**Density of Si5GeN8 (Pm) as a function of biaxial strain in the (001) plane**

Calculations with SevenNet-l3i5+D3(BJ) in SevenNet are used to find the biaxial strain in the (001) plane that brings the density of Si5GeN8 (Pm) to 3.520 g/cm³ within 0.007 g/cm³. Calculations are available only at the following settings: -1.5, -0.75, 0, +0.75 and +1.5 %.

A first calculation at 0 % yields 3.588 g/cm³. The value so far is too high. Since stretching a crystal usually lowers its density, the next run uses +0.75 %, which gives 3.556 g/cm³. A linear estimate from the last two runs places the target near +1.59 %. The run is therefore made at +1.5 %, the closest available setting, and gives 3.524 g/cm³. The result agrees with the target of 3.520 g/cm³ within the tolerance, so no further runs are needed.

The runs described above are listed below in the order in which they were made.

| strain (%) | density (g/cm³) |
|---|---|
| 0 | 3.588 |
| 0.75 | 3.556 |
| 1.5 | 3.524 |